**The effective hole mass of crystals of three elements and the choice of a candidate**

This search covers 11 crystals of three elements. The target is an effective hole mass of 0.617 mₑ, within 0.080 mₑ, calculated with PBE in GPAW 26.7.0 with local orbitals for one candidate at a time.

The table below lists the band gap for each candidate, taken from earlier calculations.

| candidate | structure | band gap (eV) |
|---|---|---|
| Al3InSb4 | Amm2 | 0.7 |
| Zn5Te3Se2 | Cm | 0.9 |
| SiSnC2 | P3m1 | 1.1 |
| ScAlSb2 | R3m | 0.9 |
| AlIn4P5 | Imm2 | 0.9 |
| Si2CO6 | C2 | 6.1 |
| Cd4Te3Se | P3m1 | 0.3 |
| SnSiO4 | R-3m | 1.5 |
| LiAgCl2 | P4/mmm | 1.3 |
| Mg3Cd5Te8 | Cm | 1.1 |
| Zn2TeSe | P3m1 | 0.5 |

Earlier results for crystals of three elements show that those with a larger band gap mostly have a larger effective hole mass. This guides the choice of candidates. Starting with Al3InSb4, the result is 0.113 mₑ. The result falls short of the target, so the search turns to a larger band gap. With SnSiO4, whose band gap is 1.5 eV, the value is 2.153 mₑ. Since the result is too high, Zn5Te3Se2 is chosen next for its smaller band gap of 0.9 eV. The result is 0.190 mₑ. As the value is below the target, LiAgCl2 is tried next, having a larger band gap (1.3 eV). It yields 0.667 mₑ. This crystal is the one sought, and the search ends here.